# Crystals that contain arsenic: selecting by band gap

Target: a band gap of 1.690 eV, within 0.100 eV. Candidates: 9 crystals that contain arsenic. Method: r2SCAN+D3(BJ)-ATM in the unnamed plane-wave code, one calculation at a time. The atomic positions and cells were relaxed with PBE before this step. Candidates and their known mean atomic mass:

\begin{tabular}{lrr}
\hline
candidate & structure & mean atomic mass (u) \\
\hline
Ag3AuAs4O12 & C2 & 50.6 \\
Sr3BAsO3 & P6\_3/mmc & 49.6 \\
AgAsO3 & C2/c & 46.2 \\
Ga3As2P & Imm2 & 65.0 \\
Ga2AsN & R3m & 57.1 \\
In2SbAs & P-4m2 & 106.6 \\
Cs9K3In2As6 & Pm & 99.6 \\
Ca3BAsO3 & P6\_3/mmc & 31.7 \\
AgAuAs2O6 & C2/c & 55.1 \\
\hline
\end{tabular}

The choice rests on earlier results for crystals that contain arsenic. In these, the band gap mostly falls as the mean atomic mass rises.

First candidate: Sr3BAsO3, giving 2.397 eV. The last result is too high. So a crystal with a higher mean atomic mass is next: Ga2AsN, with 57.1 u. It gives 0.000 eV. Draw a straight line through the last two results. The target falls at a mean atomic mass of roughly 51.8 u. Next: Ag3AuAs4O12, with 50.6 u. It gives 1.421 eV. The search ends without a match. The results so far and the search rule place the wanted mean atomic mass between 49.6 u and 50.6 u. No untried candidate has a mean atomic mass in that range. The closest result was that of Ag3AuAs4O12, at 1.421 eV.